# How the biaxial strain in the (0001) plane sets the birefringence of CdCl2 (R-3m)

The task: find the biaxial strain in the (0001) plane at which CdCl2 (R-3m) has a birefringence of -0.1489, give or take 0.0007. Calculations with r2SCAN+D3(BJ)-ATM, run in the unnamed code, will answer it. In this tutorial, the only settings we can run are -1, 0, +1 and +2 %.

Our first try is at 0 %, and it gives -0.1523. Too low so far. One run is not enough to tell the direction, so the next calculation is at +1 %, giving -0.1582. Using a straight line through the two latest results, the estimate is about −0.6 %. The closest setting we can use is −1 %, and it yields -0.1491. This result is close enough to the target of -0.1489, and the search stops here after three runs.